### Finding the strain along [001] under uniaxial stress that gives Sr2HfTiO6 (P4/mmm) a target volume per atom

The goal is the strain along [001] under uniaxial stress that brings the volume per atom of Sr2HfTiO6 (P4/mmm) to 12.76 Å³, within 0.02 Å³. We calculate with PBEsol in Quantum ESPRESSO. A run is possible at -1.2, 0, +1.2 and +2.4 %, and at no setting in between or beyond.

Starting at 0 %, the calculation gives 12.81 Å³. The current value is too high, and stretching a crystal usually gives it more volume. The search therefore continues with -1.2 %, where it finds 12.72 Å³. The search ends without a match. The target of 12.76 Å³ lies between the results for the neighbouring settings -1.2 % and 0 %, yet both miss the tolerance. Of the two, -1.2 % comes closest with 12.72 Å³. Linear interpolation puts the target at roughly -0.7 %.